Which of the 11 crystals of three elements reaches a band gap of 2.63 eV, within 0.10 eV? To answer this, PBE calculations in GPAW are run for one candidate at a time. The crystal structures had been relaxed with r2SCAN before these calculations. The table below lists the mean atomic mass, already known, for each candidate.

```
candidate           mean atomic mass (u)
NaIO4 (I4_1/a)                        36
InAgS2 (I-42d)                        72
Y3CCl5 (P-62m)                        51
NaAu3S2 (C2/m)                       113
TaAgW3 (Cm)                          168
LiAsSe2 (C2/m)                        60
ZrHf2Al (Pmm2)                       119
Na3YBr6 (Fm-3m)                       64
Ta2Nb3P5 (Immm)                       80
Cd2TeSe (Cm)                         108
GaInTe3 (P6_3/mmc)                   113
```

Earlier results for crystals of three elements show that those with a higher mean atomic mass mostly have a smaller band gap, and this guides the choice.

The first candidate is Na3YBr6, with a band gap of 3.11 eV.

This is too high, so a crystal with a higher mean atomic mass is next: Ta2Nb3P5, with 80 u. It gives 0.00 eV.

Too low. Next comes InAgS2, whose mean atomic mass is lower, at 72 u, and its result is 0.40 eV.

Here the screening comes to an end with no hit. The rule behind the search, together with the results so far, calls for a mean atomic mass between 64 u and 72 u, and the list of untried candidates holds none in that range. With 3.11 eV, the value for Na3YBr6 was the closest.